I want the volume per atom of WMoSe2S2 (Pm) to come to 18.252 Å³, within 0.020 Å³, and I search for the strain along [100] under uniaxial stress that achieves this with SevenNet-l3i5+D3(BJ) calculations in SevenNet 0.13.0. Keep in mind that the calculations cover just 0, +1.5, +3 and +4.5 %. Values in between were not computed.

The first calculation is at +3 %. It gives 18.474 Å³. The current result is too high. I use the fact that stretching a crystal usually gives it more volume to choose the side, and run +1.5 %. The result is 18.361 Å³. Drawing a straight line through the last two results, I expect the target near +0.1 %. I run the closest available setting, 0 %, and get 18.248 Å³. The result lies within the tolerance, so I am done after three runs.